SiC (zinc blende): thickness of a hydrogen-capped film with (110) faces required for a target band gap

The thickness of a hydrogen-capped film with (110) faces is sought at which SiC (zinc blende) has a band gap of 1.81 eV, within 0.04 eV, using calculations with PBE in VASP. The geometries come from an earlier relaxation with PBEsol. Runs could be performed at 6.2, 9.2, 12.3 and 15.4 Å and at no other settings.

A first calculation at 9.2 Å gives 2.02 eV.

The value exceeds the target, and the way to go is not yet known. A run at 15.4 Å gives 1.68 eV.

The results at 9.2 Å and 15.4 Å bracket the target. A run at 12.3 Å, between the two, gives 1.81 eV.

This lies within the tolerance, and the search ends after three runs.

The runs described above are listed below in the order in which they were made.

| thickness (Å) | band gap (eV) |
|---|---|
| 9.2 | 2.02 |
| 15.4 | 1.68 |
| 12.3 | 1.81 |